We looked for the pressure at which the density of Ti3AlC2 (P6_3/mmc) comes to 4.47 g/cm³, allowing a tolerance of 0.01 g/cm³. Each run used PBEsol in the unnamed plane-wave code. Bear in mind that we can only look at -2, -1, 0, 0.3, 0.7, 1.5, 3, 5, 7.5 and 10 GPa, since those are the settings for which runs can be done here.

The search begins at 0 GPa, which gives 4.33 g/cm³. The value so far is too low. Since pressure raises the density, the next setting to try is 0.7 GPa, which gives 4.35 g/cm³.

From the last two runs, a linear estimate places the target at about 4.90 GPa. At 5 GPa, the closest available setting, the result is 4.46 g/cm³. That meets the target within the tolerance, which ends the search after three runs.